Controlling the lattice parameter c of CO2 (rutile) with the pressure: a worked exercise

Problem: at which pressure does the lattice parameter c of CO2 (rutile) reach 4.49 Å, within 0.02 Å? We answer this with calculations using HSE06+D3 in VASP. The allowed settings are 0, 1, 2, 3 and 4 GPa, and no others.

A first calculation at 0 GPa yields 4.82 Å. We have a value that is too high. It is known that pressure usually shortens the lattice parameters. That points the search toward 2 GPa. With 2 GPa we obtain 4.61 Å.

The linear estimate is 3.1 GPa. Of the available settings, 3 GPa is nearest. It yields 4.54 Å. We draw a straight line through the last two results. It meets the target near 3.7 GPa. We run at 4 GPa, the closest setting, and get 4.49 Å. The result agrees with the target 4.49 Å within the tolerance. We stop after four runs.